Target for this search: a density of 5.4 g/cm³, within 0.4 g/cm³, among 12 crystals that contain niobium. Candidates are calculated in turn with PBE in VASP 6.6.1.

Below, each candidate is listed with its known mean atomic mass.

```
candidate         structure  mean atomic mass (u)
Ta2NbO2               P-6m2                    97
NbInS4               P4/mmm                    56
NbIr                 P4/mmm                   143
NbSnSe4                Imma                    88
HfNb3F                Pm-3m                    95
Nb2Si2O                Cmmm                    52
Nb3WC4                   P1                    64
Nb4GaSe8              F-43m                    83
NbP3                 I4/mmm                    46
NbAuOs3    cubic perovskite                   172
NbAs               wurtzite                    84
NbSiB3     cubic perovskite                    31
```

Among crystals that contain niobium, a higher mean atomic mass has mostly gone with a higher density in earlier results, and the choice here follows this.

1. The first candidate is NbSiB3, with a density of 4.5 g/cm³.
2. Too low. Next is Nb2Si2O, whose mean atomic mass of 52 u is higher, with a result of 6.1 g/cm³.
3. Joining the last two results by a straight line gives a mean atomic mass of about 43 u. NbP3, with 46 u, is nearest among those left and yields 5.2 g/cm³.

The target is reached with NbP3, at 5.2 g/cm³. In total, three runs were needed.